I am searching 9 crystals of three elements for an effective hole mass of 0.241 mₑ, within 0.040 mₑ, calculating one candidate at a time with r2SCAN in GPAW 26.7.0.

From earlier calculations I already have the minimum direct gap of each candidate:

```json
[
  {"candidate": "GaBP2", "structure": "R3m", "minimum direct gap (eV)": 1.4},
  {"candidate": "LuBO3", "structure": "R-3c", "minimum direct gap (eV)": 6.1},
  {"candidate": "Mg4IBr7", "structure": "Cm", "minimum direct gap (eV)": 3.7},
  {"candidate": "ZnGe2O3", "structure": "C2/m", "minimum direct gap (eV)": 2.5},
  {"candidate": "NaGaTe2", "structure": "I-42d", "minimum direct gap (eV)": 2.0},
  {"candidate": "CsNaI2", "structure": "P-3m1", "minimum direct gap (eV)": 4.2},
  {"candidate": "ZrHf2O6", "structure": "P-3m1", "minimum direct gap (eV)": 4.2},
  {"candidate": "ZnHgSe2", "structure": "P3m1", "minimum direct gap (eV)": 0.3},
  {"candidate": "Mg4Te3S", "structure": "Cm", "minimum direct gap (eV)": 2.5}
]
```

From what I have seen before for crystals of three elements, the minimum direct gap and the effective hole mass tend to rise together. I pick candidates on that basis. Starting with LuBO3, I get an effective hole mass of 1.330 mₑ. Above target. Next candidate: NaGaTe2, minimum direct gap 2.0 eV, which is smaller. It gives 0.423 mₑ. The linear estimate from the last two results is a minimum direct gap of about 1.2 eV. The closest remaining candidate is GaBP2, at 1.4 eV, which gives 0.260 mₑ. Close enough to 0.241 mₑ. This is the one.